The question is which of 9 crystals that contain strontium reaches a mean nearest-neighbour distance of 3.1160 Å, with a tolerance of 0.0500 Å. PBEsol calculations in the unnamed code test one candidate at a time.

The known mean atomic masses of the candidates are listed below.

| candidate | structure | mean atomic mass (u) |
|---|---|---|
| Sr2NiCuP2 | P-6m2 | 60 |
| SrCa | Pmma | 64 |
| BaSrHfTiO6 | P4/nmm | 55 |
| SrGeF6 | Fm-3m | 34 |
| Sr2CaGa3Ge3H3 | R3 | 54 |
| SrAs2O6 | P-31m | 37 |
| Ba2SrS3 | Immm | 76 |
| SrHfO3 | R-3 | 63 |
| SrIn2 | P6_3/mmc | 106 |

Earlier results for crystals that contain strontium link mean atomic mass and mean nearest-neighbour distance: where the mean atomic mass is higher, the mean nearest-neighbour distance is mostly larger. This rule guides the search.

Sr2NiCuP2 comes first. Its mean nearest-neighbour distance is 2.5663 Å. The result is too low. Next is Ba2SrS3, whose mean atomic mass is higher at 76 u, and it gives 3.0685 Å. This crystal is the one that was looked for, so the search ends here.